### Finding the biaxial strain in the (0001) plane that gives In5Sb4As (R3m) a target mean nearest-neighbour distance

At which biaxial strain in the (0001) plane does the mean nearest-neighbour distance of In5Sb4As (R3m) reach 2.7959 Å, within 0.0010 Å? Calculations with r2SCAN in VASP 6.6.1 answer this. Calculations are available only at the following settings: 0, +1.5, +3 and +4.5 %.

The first run, at 0 %, gives 2.7781 Å. The value so far is too low. Since stretching a crystal usually moves its atoms apart, the next run moves to +3 %, which gives 2.8023 Å. The results at 0 % and +3 % enclose the target. A run at +1.5 % gives 2.7957 Å. The result is close enough to the target of 2.7959 Å, and the search stops here. An interpolation between the runs gives about +1.55 % for exactly 2.7959 Å.